On the choice of thickness of a film with (110) faces that gives LiMgSn (half-Heusler) a desired work function

For LiMgSn (half-Heusler), the aim is to find the thickness of a film with (110) faces at which the work function comes to 3.439 eV within 0.020 eV. Calculations with PBEsol, carried out in VASP, settle the matter. It should be kept in mind that the available settings are restricted to 4.5, 6.7, 9 and 11.2 Å, and no calculation can be performed between or beyond them.

At 9 Å, the starting point, the result is 3.827 eV. The result exceeds the target. With only one run it is not yet known which way the setting should change, so a second run follows at 6.7 Å, and it yields 3.484 eV. The direction was right but the step too small, so the next run is made further on, at 4.5 Å, and gives 3.443 eV. That is close enough to 3.439 eV, so no further run is needed.